Locating a crystal with a chosen elastic constant C11 among crystals of space group R3 that contain silicon

We look for a crystal among 10 crystals of space group R3 that contain silicon whose elastic constant C11 is 301 GPa, to within 3 GPa. Each candidate is calculated separately with SevenNet-l3i5, using SevenNet.

The following table gives, for each candidate, the formation energy as found in earlier calculations.

```json
[
  {"candidate": "CrFeCo6Si8", "formation energy (eV/atom)": -0.57},
  {"candidate": "FeCo3Si4", "formation energy (eV/atom)": -0.61},
  {"candidate": "Co3WSi4", "formation energy (eV/atom)": -0.46},
  {"candidate": "Pd4Si3Ge", "formation energy (eV/atom)": -0.42},
  {"candidate": "Ir8Si7Ge", "formation energy (eV/atom)": -0.55},
  {"candidate": "Co3PtSi4", "formation energy (eV/atom)": -0.56},
  {"candidate": "Ru4SiGe3", "formation energy (eV/atom)": -0.38},
  {"candidate": "VCo3Si4", "formation energy (eV/atom)": -0.54},
  {"candidate": "Ni8Si7Ge", "formation energy (eV/atom)": -0.40},
  {"candidate": "Co3IrSi4", "formation energy (eV/atom)": -0.61}
]
```

For crystals of space group R3 that contain silicon, earlier results indicate that the elastic constant C11 is mostly lower when the formation energy is higher. The next candidate is chosen with this in mind.

For Co3WSi4, the first candidate, the elastic constant C11 is 291 GPa. Too low. The next candidate should have a lower formation energy, so we take Ir8Si7Ge, whose formation energy is -0.55 eV/atom. Result: 299 GPa. Hence this crystal is the one we set out to find, and the search ends.